The question is which of 12 crystals that contain gallium has a band gap of 0.828 eV, within 0.030 eV. The band gap is calculated for one candidate at a time with PBE+D3 in VASP 6.6.1. The crystal structures had been relaxed with PBE+D3(BJ) beforehand. For all candidates, the mean atomic mass is available beforehand, as listed below.

| candidate | structure | mean atomic mass (u) |
|---|---|---|
| GaInS2 | R3m | 62.17 |
| GaTlTeSe | R3m | 120.17 |
| GaIn3S4 | Pm | 67.80 |
| GaIn3Se3S | Pm | 85.39 |
| GaHgSeS | P3m1 | 95.34 |
| GaAgSeS | P3m1 | 72.16 |
| Ga2TeSe | P-3m1 | 86.50 |
| GaTe | P6_3/mmc | 98.66 |
| GaTe | C2/m | 98.66 |
| GaTlSeS | P3m1 | 96.28 |
| GaIn3SeS3 | Pm | 73.67 |
| Ga8Se7S | Cm | 71.42 |

Earlier results for crystals that contain gallium show that those with a higher mean atomic mass mostly have a smaller band gap. This guides the choice of candidates.

For GaIn3SeS3, the first candidate, the result is 0.699 eV.

Since the value falls short of the target, the next candidate should have a lower mean atomic mass. The calculation for GaIn3S4, whose mean atomic mass is 67.80 u, gives 0.822 eV.

The crystal thus meets the target of 0.828 eV, and the search concludes.